The question is which of 12 crystals that contain oxygen has a minimum direct gap of 0.991 eV, within 0.200 eV. The minimum direct gap is calculated for one candidate at a time with PBE+D3 in GPAW. The crystal structures had been relaxed with PBEsol before these calculations. The mean atomic mass is already known for each candidate and is listed below.

```
candidate         mean atomic mass (u)
MgO (rock salt)                     20
Cd2As2O7 (C2/m)                     44
CaMgO2 (R-3m)                       24
TlAsO4 (I-4)                        57
GeTe2O6 (P2_1/c)                    47
SnO2 (P6_222)                       50
Si3CO8 (C2)                         19
GeO2 (P3_221)                       35
Sr4Sb2O (I4/mmm)                    87
SiGePb2O8 (P3)                      54
SiO2 (P6_222)                       20
Lu2O3 (P-3m1)                       80
```

Among crystals that contain oxygen, a higher mean atomic mass has mostly been found together with a smaller minimum direct gap in earlier results. The choice of the next candidate was guided by this.

First, Cd2As2O7 is tried, giving 2.139 eV. With the result above the target, TlAsO4 is calculated next, as its mean atomic mass of 57 u is higher. This yields 2.142 eV. The result for TlAsO4 moved away from the target, against the rule of thumb, so the mean atomic mass is not all that counts. The search is continued. Since the value is too high, a higher mean atomic mass is looked for. Lu2O3 (80 u) is chosen and gives 4.110 eV. The rule of thumb is not followed by Lu2O3, whose result lies further from the target. Other factors than the mean atomic mass must play a part, and the search is continued. With the result above the target, Sr4Sb2O is calculated next, as its mean atomic mass of 87 u is higher. This yields 1.089 eV. The search is complete at this point. The crystal sought is this one, found after four runs.